This search covers 12 crystals that contain calcium. The aim is an effective electron mass of 0.410 mₑ, with a tolerance of 0.030 mₑ, and the effective electron mass is computed with mBJ in VASP for one candidate at a time. Before these calculations, the structures had already been relaxed with PBEsol. Previous calculations supply the minimum direct gap of each candidate. They are summarised in the following table.

```
candidate   structure  minimum direct gap (eV)
Ca4PdSe6         R-3c                      0.5
SrCaHf2O6      P4/mmm                      5.6
Ca2MgSO6        Fm-3m                      4.6
Ca4Te3Se        Pm-3m                      2.2
Na2CaSe2         Ibam                      4.1
CaMgZn4As4       P2/m                      0.9
Ca2PI            R-3m                      2.5
Ca4PdO6          R-3c                      3.0
CaC2           I4/mmm                      3.2
Rb3Ca2Cl7      I4/mmm                      6.8
Ca4PdS6          R-3c                      1.1
SrCaSn2O6      P4/mmm                      3.9
```

A useful guide comes from earlier results for crystals that contain calcium: where the minimum direct gap is larger, the effective electron mass is mostly larger as well.

1. The search begins with Ca4PdS6, with an effective electron mass of 0.371 mₑ.
2. Too low. We therefore moved to a larger minimum direct gap and took Ca4Te3Se, with 2.2 eV. It yields 0.400 mₑ.

With this value inside the tolerance, the search is complete and this crystal is the answer.